Using PBE in Quantum ESPRESSO 7.5, we will calculate the electronic permittivity of 12 crystals that contain oxygen one by one until we find one at 3.209, allowing a deviation of 0.100. Here is the band gap of every candidate, taken from earlier calculations:

| candidate | band gap (eV) |
|---|---|
| Y2SeO2 (P-3m1) | 2.16 |
| TeO2 (P4_32_12) | 2.76 |
| LiLaSO (P4/nmm) | 3.18 |
| GeO2 (P3_121) | 3.24 |
| SiO2 (I4_1/amd) | 5.82 |
| SiO2 (I-42d) | 5.75 |
| MgO (zinc blende) | 3.49 |
| CaBi2O4 (R3m) | 1.59 |
| AlPO4 (I-4) | 5.71 |
| BaSb2O6 (P-31m) | 2.84 |
| ZrTiO4 (P2_12_12) | 2.69 |
| Sr2TiSnO6 (Fm-3m) | 3.08 |

Since earlier results for crystals that contain oxygen show that a larger band gap mostly comes with a lower electronic permittivity, the band gap gives us a hint about where to look.

First on the list is AlPO4, which gives an electronic permittivity of 2.155.

That falls short, so the next candidate is MgO, with a smaller band gap of 3.49 eV. Its result is 3.073.

Using a straight line through the two latest results, the estimate is a band gap of about 3.16 eV. Of the candidates left, LiLaSO (3.18 eV) is closest, and its result is 5.133.

Next, we draw a straight line through the last two results. It meets the target near a band gap of 3.47 eV, so we take GeO2, the closest remaining candidate at 3.24 eV, and get 3.125.

This crystal matches the target, which ends the search after four runs.